At which strain along [0001] under uniaxial stress does the mean nearest-neighbour distance of Zn3Cd2Se2S3 (R3m) equal 2.3825 Å, within 0.0020 Å? The question is answered by r2SCAN calculations in VASP 6.6.1. Runs are restricted to the settings -3, -1.5, 0, +1.5 and +3 %.

The first run, at -3 %, gives 2.3763 Å. At this stage the result was too low. It is known that stretching a crystal usually moves its atoms apart. Accordingly, the search moved to 0 %, where the calculated value was 2.3902 Å. Drawing a straight line through the two latest results gives about -1.7 % for the target. The run is made at -1.5 %, the nearest available setting, and yields 2.3830 Å. This satisfies the tolerance. In total the search comprised three runs.